Which value of the biaxial strain in the (0001) plane brings Fe4Si3Ge (R3) to the wanted mean nearest-neighbour distance

My goal was a mean nearest-neighbour distance of 2.299 Å for Fe4Si3Ge (R3), within 0.002 Å, by adjusting the biaxial strain in the (0001) plane. I did the calculations in GPAW 26.7.0 at the PBEsol level. Runs are possible only at -2, -1, 0, +1 and +2 %.

At 0 %, the first result was 2.290 Å. The value so far was too low. Since stretching a crystal usually moves its atoms apart, I knew which side to go to, and the next run at +2 % gave 2.302 Å. Since the runs at 0 % and +2 % bracket the target, I went to +1 % in between and got 2.298 Å. This is close enough to 2.299 Å, and the search ended with that run.